I want to find which of 8 point defects in crystals that contain lithium has a defect formation energy of 3.777 eV, within 0.200 eV. I calculate the defect formation energy one candidate at a time with MACE-MPA-0 in MACE. From earlier calculations I already have the outward shift of the neighbours for every candidate, listed below.

| candidate | crystal structure | defect | mean outward shift of neighbours (Å) |
|---|---|---|---|
| NaLiTaNbO6 | R3 | Nb vacancy, cell of 39 atoms | 0.49 |
| Li2ZrTeO6 | R3 | Li vacancy (site 1 of 2), cell of 39 atoms | 0.12 |
| Li3Ti8O16 | P-4m2 | O vacancy (site 4 of 4), cell of 26 atoms | 0.19 |
| LiPd2Sb | Heusler | Li-on-Pd antisite, cell of 32 atoms | 0.02 |
| Li2ICl | R-3m | I vacancy, cell of 27 atoms | 0.29 |
| LiLaSnP2 | Pmmm | P vacancy, cell of 29 atoms | -0.49 |
| Li2AlAg | F-43m | Al-on-Li antisite (next to 4 Al and 4 Li), cell of 32 atoms | 0.00 |
| Na6LiAgS4 | C2/m | S vacancy (next to 1 Li), cell of 23 atoms | 0.16 |

Earlier results for point defects in crystals that contain lithium show that those with a larger outward shift of the neighbours mostly have a higher defect formation energy. I use this to guide the choice. Starting with the Al-on-Li antisite in Li2AlAg, I obtain a defect formation energy of 0.169 eV. The value falls short, so the next candidate is the O vacancy in Li3Ti8O16, with the larger outward shift of the neighbours of 0.19 Å. I get 5.837 eV. The last two results define a straight line that reaches the target at an outward shift of the neighbours of about 0.12 Å. Of the candidates not yet calculated, the Li vacancy in Li2ZrTeO6 (0.12 Å) is closest, and its result is 3.790 eV. The result is close enough to 3.777 eV, which makes this the crystal I was after.